We search for the biaxial strain in the (0001) plane that gives InAgAu3 (P3m1) a strain normal to the plane of 1.15 % within 0.20 %. The strain normal to the plane is calculated with LDA in VASP. Only the settings -2, -1, +1 and +2 % are available for calculation.

At +2 %, the first run yields -1.68 %.

The last result was too low. The relevant physical fact is that a crystal that is stretched in a plane usually gets thinner across it. Accordingly, -1 % was chosen next. This run gave 1.03 %. The target is met within the tolerance. The search ends with this run.